## Matching a required effective hole mass within a set of crystals of space group Cm

From 13 crystals of space group Cm, a crystal is to be identified whose effective hole mass is 1.1 mₑ, within 0.1 mₑ. The effective hole mass is obtained one candidate at a time from PBEsol calculations in VASP. Earlier calculations provide the band gap for every candidate, as shown below.

```
candidate      band gap (eV)
Sc2GaIn2N5             1.654
LuGaO3                 2.650
Ge3Sn2TeSe2S2          0.320
Y3AlN4                 1.739
SiGeSnC3               0.901
Al6Sb3As2P             0.400
Ti3GeO8                2.401
Al5GaSb2P4             0.584
Al2Ga2SiO8             3.360
ZrSiN2O                2.776
Al2GaAs2P              1.307
Na2In2SeS3             1.395
ScGaB2N4               1.968
```

Earlier results for crystals of space group Cm show that those with a larger band gap mostly have a larger effective hole mass. This guides the choice of candidates.

The search begins with Na2In2SeS3. Its effective hole mass is calculated to be 0.8 mₑ.

As the value falls short of the target, the next candidate should have a larger band gap. This is Sc2GaIn2N5, at 1.654 eV, which gives 0.5 mₑ.

For Sc2GaIn2N5, the result moved in the wrong direction, which shows that the band gap is not the sole guide. The search is continued. To raise the result, the search moves to a larger band gap: Ti3GeO8, with 2.401 eV, gives 2.1 mₑ.

The last two results suggest, by a linear estimate, a band gap of about 1.934 eV. ScGaB2N4 is closest among those left, at 1.968 eV. It yields 1.2 mₑ.

This crystal is therefore the one sought, and the search ends.